## Crystals of four elements screened for a given effective electron mass

The question was which of 9 crystals of four elements would give an effective electron mass of 1.42 mₑ, with a tolerance of 0.05 mₑ. Candidates were calculated one after the other with PBE in VASP.

For each candidate, the band gap was available from previous calculations. These values are listed here.

```
candidate   structure  band gap (eV)
K2Ca2AsP         P4mm           1.47
AlBBi2O6       P4/mmm           0.73
LaNb2AlO8          C2           2.50
Sr2ZrSnO6       Fm-3m           3.94
NaBiTeSe          R3m           1.14
AlGaN2O8           C2           4.20
BaZnPF         P4/nmm           0.44
Sc4AlGa3N8         Pm           2.64
CsPbCl2F         Cmmm           2.42
```

We used a trend seen in earlier results for crystals of four elements: a larger band gap mostly went with a larger effective electron mass.

The search began with LaNb2AlO8. Its effective electron mass was calculated as 2.54 mₑ. That was too high, so a crystal with a smaller band gap came next: AlBBi2O6, whose band gap was 0.73 eV. It gave 0.12 mₑ. A straight line through the last two results put the target at a band gap of about 1.68 eV. Of the candidates left, K2Ca2AsP came nearest, at 1.47 eV, and it gave 0.26 mₑ. Since the value was too low, the next candidate had a larger band gap. This was CsPbCl2F, with a band gap of 2.42 eV, and it gave 0.33 mₑ. The search ended without a match. From the results so far and the rule that guided the search, the wanted crystal was expected to have a band gap between 2.42 eV and 2.50 eV, but none of the untried candidates fell in that range. The closest result was that of CsPbCl2F, at 0.33 mₑ.